### In search of the right biaxial strain in the plane normal to [001]: the shortest interatomic distance of MnB (Pnma)

My question here is simple: what biaxial strain in the plane normal to [001] brings the shortest interatomic distance of MnB (Pnma) to 1.745 Å, give or take 0.003 Å? To find out, I ran PBEsol calculations in the unnamed code. Only the following settings could be computed: -4.68, 0, +0.56, +0.92 and +1.26 %.

At +0.56 %, the result is 1.803 Å. So far the value was too high. It is well established that stretching a crystal usually moves its atoms apart, so the next setting to try was 0 %, and it gave 1.797 Å. Fitting a straight line to the last two runs points to about -4.85 %. The nearest setting, -4.68 %, gives 1.746 Å. That is close enough to the target of 1.745 Å, so the search ends after three runs.